Among 13 crystals of four elements, one with a band gap of 1.75 eV, within 0.10 eV, was to be found. Candidates were calculated one at a time with PW91 in SIESTA. Before these calculations, the structures were relaxed with PBE. Below, each candidate is given with its mean atomic mass, which was known in advance.

```
candidate	structure	mean atomic mass (u)
LaYSc2O6	P-3m1	41.37
NaScSn2O6	I-42m	40.14
LaCuSO	P4/nmm	62.63
Ba2Pd4As3P	P4mm	95.61
CaPtB2O6	R-3	35.28
Co2W2CS	Pmn2_1	88.27
HfTi2SiO8	C2/m	35.86
Al5Ga2BN8	P3m1	24.83
Si2Ge3PbN8	Pm	42.38
Si3Ge2SnC2	P3m1	46.53
TiFe2PbO6	R3	46.28
MnNiGeSn	F-43m	76.24
TaW2Mo2C5	P3m1	80.06
```

Earlier results for crystals of four elements show that those with a higher mean atomic mass mostly have a smaller band gap, and this was used to guide the choice of candidates. The search was started with Si2Ge3PbN8, which gave 1.24 eV. Too low a result was obtained, and the next candidate, CaPtB2O6, was picked for its lower mean atomic mass of 35.28 u. Its result is 2.16 eV. From a straight line through the last two results, a mean atomic mass of about 38.44 u would be needed. NaScSn2O6, with 40.14 u, is the closest of those left and gave 1.34 eV. A straight line through the last two results puts the target at a mean atomic mass of about 37.71 u. Of the candidates left, HfTi2SiO8 comes nearest (35.86 u), and it gave 1.74 eV. This lies within the tolerance, and the search was stopped after four runs, with this crystal as the result.